Which of 12 crystals that contain iron has a mean nearest-neighbour distance of 2.26 Å within 0.02 Å is determined by PET-OMat-S calculations in UPET 0.3.1, one candidate at a time.

For all candidates, the mean atomic mass is known beforehand:

```
candidate    structure  mean atomic mass (u)
TiFe2O5           Cmcm                 29.94
LaFeAsO         P4/nmm                 71.42
Fe3Co2Ni6Pt         Pm                 69.39
La3Al2FeO9      P4/mmm                 44.70
Rb2KFeF6         Fm-3m                 37.99
MnFe2Si        Heusler                 48.68
MnFeCo2           P4mm                 57.16
Al2FeBi3O9      P4/mmm                 58.72
Fe4CoNiPt2        Amm2                 91.40
SrCrFeAsO6          R3                 36.64
Fe4Te3S5            R3                 63.87
TaFe2         P6_3/mmc                 97.55
```

Earlier results for crystals that contain iron show that those with a higher mean atomic mass mostly have a larger mean nearest-neighbour distance, which guides the choice.

The mean nearest-neighbour distance of LaFeAsO, the first candidate, comes out as 2.32 Å. To lower the result, Fe4Te3S5 is chosen for its lower mean atomic mass of 63.87 u. It gives 2.35 Å. With Fe4Te3S5, the result moved away from the target despite its mean atomic mass. The mean atomic mass is thus only a partial guide, and the search proceeds. To lower the result, MnFeCo2 is chosen for its lower mean atomic mass of 57.16 u. It gives 2.44 Å. The result for MnFeCo2 moved away from the target, against the rule of thumb, so the mean atomic mass does not decide alone. The search continues. To lower the result, Rb2KFeF6 is chosen for its lower mean atomic mass of 37.99 u. It gives 2.27 Å. Rb2KFeF6 gives 2.27 Å and so meets the target, after four runs.